Let us find the biaxial strain in the (100) plane at which Ti2NbAl12Mo (Pmmm) reaches a volume per atom of 15.16 Å³, to within 0.01 Å³. We try settings one at a time, calculating each with UPET 0.3.1 at the PET-OMAD-S level. The available settings are limited to -1.5, -1, -0.5 and 0 %.

We start at 0 %. The result is 15.34 Å³.

With the result too high, we use a piece of physics: stretching a crystal usually gives it more volume. That puts the next setting at -1 %, and the calculation gives 15.16 Å³.

This is within the tolerance, so the search ends here.